The task: find one of 16 crystals of space group F-43m that contain carbon whose density is 4.2 g/cm³, within 0.2 g/cm³. We calculate candidates one by one with PBE in VASP 6.6.1.

We already know the mean atomic mass for each candidate:

| candidate | mean atomic mass (u) |
|---|---|
| Nb3C5 | 42 |
| Nb4C | 77 |
| Sn2C3 | 55 |
| ZrB4C2 | 23 |
| MnSi4C | 30 |
| Ru2C | 71 |
| Si4C3 | 21 |
| Y2C5 | 34 |
| Zr4C | 75 |
| Si2C | 23 |
| ScPdC4 | 33 |
| B5C2 | 11 |
| Sb4C3 | 75 |
| Al2C | 22 |
| Hf5C3 | 116 |
| SnC4 | 33 |

For crystals of space group F-43m that contain carbon, earlier results link the two properties: when the mean atomic mass is higher, the density is mostly higher. We choose candidates with this in mind.

1. The first candidate is Al2C. Its density comes out as 2.4 g/cm³.
2. Too low. Sn2C3 has a higher mean atomic mass, 55 u. Its result is 4.3 g/cm³.

This is the crystal we are looking for, so the search ends.